Goal: a volume per atom of 26.569 Å³ for Ca2Si (Pnma), within 0.010 Å³, by choice of strain along [010] under uniaxial stress. The runs are done with PBEsol in VASP. Only the settings -3, -2, -1 and 0 % are available for runs.

At -2 %, the first calculation yields 26.495 Å³.

It is known that stretching a crystal usually gives it more volume. The value so far is too low, so the next run uses -1 %, with a result of 26.568 Å³.

The value is close enough to the target, so the search ends after two runs.